We look for the pressure at which Y3Pd4 (R-3) has a mean nearest-neighbour distance of 2.8556 Å (to within 0.0010 Å), using PBE in VASP 6.6.1. Runs can be performed at 0, 1, 2 and 4 GPa, but not at any intermediate setting.

Our first run is at 0 GPa and gives 2.8702 Å.

Because pressure usually brings the atoms closer together, a value that is too high points toward 2 GPa. That run gives 2.8560 Å. This lies within the tolerance, which completes the search.